Using PBEsol in Quantum ESPRESSO, the mean nearest-neighbour distance is calculated candidate by candidate until one of the 10 crystals of three elements comes within 0.040 Å of 2.707 Å.

The following table lists the known mean atomic mass of each candidate.

```
candidate  structure  mean atomic mass (u)
Ga3InSb4       P-43m                101.38
MnCoNi6         R-3m                 58.25
VInGe2           R3m                 77.76
KLiTe       P6_3/mmc                 57.88
Cs3TlCl6       Fm-3m                 81.58
CdCuO2         P-4m2                 51.99
ZnBeSe2        P-4m2                 58.08
Si3Sn3N8          R3                 39.46
Ti2CO2         I-4m2                 27.95
Al2In3Sb5       Imm2                100.72
```

For crystals of three elements, earlier results suggest that the mean nearest-neighbour distance is mostly larger where the mean atomic mass is higher. Candidates are chosen with this in mind. First in line is CdCuO2, with a mean nearest-neighbour distance of 2.019 Å. Since the value is below the target, a candidate with a higher mean atomic mass is chosen: Al2In3Sb5, at 100.72 u. Its result is 2.710 Å. That makes it the crystal sought, and the search stops after two runs.